# Screening of crystals of space group P-6m2 that contain sulfur with respect to formation energy

Among 13 crystals of space group P-6m2 that contain sulfur, the one with a formation energy of -0.91 eV/atom, within 0.04 eV/atom, was sought. The formation energy was calculated for one candidate at a time at the PBE+D3(BJ) level with GPAW 26.7.0.

Earlier calculations provide the volume per atom for every candidate. These values are given below.

| candidate | volume per atom (Å³) |
|---|---|
| TiV3Se4S4 | 18.35 |
| TaMoS4 | 18.04 |
| AgGaS2 | 22.91 |
| TiReS4 | 17.58 |
| ReMo3Se4S4 | 18.46 |
| BiSbS4 | 22.55 |
| NbVSe2S2 | 18.80 |
| NbMo3S8 | 17.56 |
| NbW3S8 | 17.65 |
| HfReSe2S2 | 20.57 |
| Ga4SeS3 | 22.46 |
| NaGaS2 | 24.11 |
| HfSeS | 22.77 |

Candidates were selected with the help of earlier results for crystals of space group P-6m2 that contain sulfur, which show that a larger volume per atom mostly coincides with a higher formation energy.

A value of -1.09 eV/atom was obtained for the first candidate, TaMoS4. A crystal with a larger volume per atom was required, since the result was too low. For NbVSe2S2, with 18.80 Å³, the calculation yielded -0.88 eV/atom. With this value, the crystal sought was found, and no further candidates were examined.